Effect of pressure on the lattice parameter b of Ti2NbMoO8 (C2/m)

Goal: find the pressure at which Ti2NbMoO8 (C2/m) has a lattice parameter b of 5.9204 Å, within 0.0040 Å. We use optB88-vdW calculations in SIESTA 5.4.2. The data set covers 0, 2, 4 and 8 GPa and no other settings.

At 2 GPa, the first run gives 5.9392 Å. So far the result is too high. We know that pressure usually shortens the lattice parameters. This points to 8 GPa, which gives 5.8814 Å. A straight line through the last two runs reaches the target at about 4.0 GPa. The nearest available setting is 4 GPa. It gives 5.9197 Å. This is close enough to 5.9204 Å. The search is complete.